Crystals of three elements: picking a crystal with the desired effective hole mass

The question is which of these 10 crystals of three elements has an effective hole mass of 0.90 mₑ, within 0.04 mₑ. The effective hole mass is calculated with PBE in Elk 10.4.9, one candidate at a time. All geometries come from an earlier relaxation with PBEsol. The table lists the minimum direct gap for each candidate, as obtained in earlier calculations.

\begin{tabular}{lrr}
\hline
candidate & structure & minimum direct gap (eV) \\
\hline
CaZn2As2 & P-3m1 & 0.50 \\
Al3AsP2 & I-4m2 & 1.87 \\
SiSnC2 & P3m1 & 2.32 \\
GaAlSb2 & P-4m2 & 0.54 \\
SrIF & P6\_3/mmc & 3.73 \\
KNaI2 & R-3m & 3.84 \\
HfGeO4 & I-4m2 & 3.43 \\
YAlN2 & P-4m2 & 2.26 \\
Al3AsP2 & P3m1 & 2.41 \\
Sr3SbCl3 & Pm-3m & 1.59 \\
\hline
\end{tabular}

In earlier results for crystals of three elements, the minimum direct gap and the effective hole mass mostly rise together. A larger minimum direct gap therefore points to a larger effective hole mass, and that guides the choice. For SrIF, the first candidate, the result is 0.69 mₑ. The last result lies below the target. Going to a larger minimum direct gap, the choice is KNaI2 with 3.84 eV, giving 0.92 mₑ. The calculation for KNaI2 gives 0.92 mₑ, which meets the target of 0.90 mₑ after two runs.